Finding a given density among crystals of space group P1 that contain sulfur

The question is which of 11 crystals of space group P1 that contain sulfur has a density of 2.7 g/cm³, within 0.1 g/cm³. The density is calculated with PBE in the unnamed plane-wave code, one candidate at a time. The mean atomic mass of each candidate is already known and is listed below.

<table>
<tr><th>candidate</th><th>mean atomic mass (u)</th></tr>
<tr><td>Al3S4I</td><td>42.01</td></tr>
<tr><td>Be3S5</td><td>23.42</td></tr>
<tr><td>ZnS</td><td>48.72</td></tr>
<tr><td>Zn4SeS3</td><td>54.58</td></tr>
<tr><td>Sn2PbS3</td><td>90.13</td></tr>
<tr><td>Zn2Be3Cd2Hg3S10</td><td>65.25</td></tr>
<tr><td>CdS</td><td>72.23</td></tr>
<tr><td>Mg3Zn7S10</td><td>42.56</td></tr>
<tr><td>CdS5</td><td>45.45</td></tr>
<tr><td>Zn3Se2S</td><td>64.36</td></tr>
<tr><td>S</td><td>32.06</td></tr>
</table>

The choice of candidates rests on earlier results for crystals of space group P1 that contain sulfur: those with a higher mean atomic mass mostly have a higher density.

Zn4SeS3 comes first. The calculation gives 4.3 g/cm³. That is too high, so the next candidate has a lower mean atomic mass: S, at 32.06 u. It gives 1.6 g/cm³. The linear estimate from the last two results is a mean atomic mass of about 41.23 u. The closest remaining candidate is Al3S4I, at 42.01 u, giving 2.2 g/cm³. The last two results give a linear estimate of about 50.30 u for the mean atomic mass. Among the remaining candidates, ZnS is nearest at 48.72 u. It gives 4.0 g/cm³. A straight line through the last two results puts the target at a mean atomic mass of about 43.87 u. Of those left, Mg3Zn7S10 comes nearest (42.56 u), and it gives 3.4 g/cm³. The search is done and did not find the crystal. Judging from the rule and the five runs made, it should have a mean atomic mass between 42.01 u and 42.56 u, and none of the candidates not yet tried lies between those values. Of what was computed, Al3S4I came closest at 2.2 g/cm³.